Problem: determine the biaxial strain in the (010) plane that gives W3MoS8 (Pmm2) a density of 7.32 g/cm³ ± 0.01 g/cm³. Method: PBE+D3(BJ), as run in VASP. The setting can take only the values -1.5, -1, -0.5 and 0 %, and each run uses one of these.

A first calculation at 0 % gives 7.20 g/cm³.

The current value is too low, and stretching a crystal usually lowers its density. Accordingly, -0.5 % is chosen next. It gives 7.26 g/cm³.

A linear estimate gives about -1.00 %. The next run uses the nearest available setting, -1 %, and yields 7.32 g/cm³.

This is within the tolerance, so the search ends.